Screening films with (11-20) faces by electron affinity

Which of 10 films with (11-20) faces has an electron affinity of 5.1 eV, within 0.1 eV? We answer this by calculating the electron affinity with PBEsol in Quantum ESPRESSO, one candidate after the other.

We start from the band gap of the candidates, taken from earlier calculations and collected in the table below.

```
candidate           crystal structure   film  band gap (eV)
ZnCd4Te5(11-20)                   R3m  4.5 Å          2.033
MgAlGaO4(11-20)                   R3m  6.3 Å          2.608
AlIn2Sb2P(11-20)                 P3m1  6.5 Å          0.384
Cd2SeS(11-20)                    P3m1  8.4 Å          1.689
Al4GaAs2P3(11-20)                 R3m  5.9 Å          0.279
InTlS2(11-20)                P6_3/mmc  5.7 Å          1.042
AlGa2As2P(11-20)                 P3m1  4.0 Å          1.716
ZnCd4Te4Se(11-20)                 R3m  8.9 Å          1.389
Al3In2SbAs4(11-20)                R3m  4.2 Å          1.615
Al2GaP2N(11-20)                  P3m1  3.6 Å          1.806
```

Earlier results for films with (11-20) faces show that those with a larger band gap mostly have a smaller electron affinity. This guides which candidate to try next.

We start with AlIn2Sb2P(11-20), which gives 4.6 eV. The target lies above this result, so the search continues with Al4GaAs2P3(11-20), which has a smaller band gap of 0.279 eV. It yields 5.2 eV. Since this matches 5.1 eV within the tolerance, the search ends with this crystal.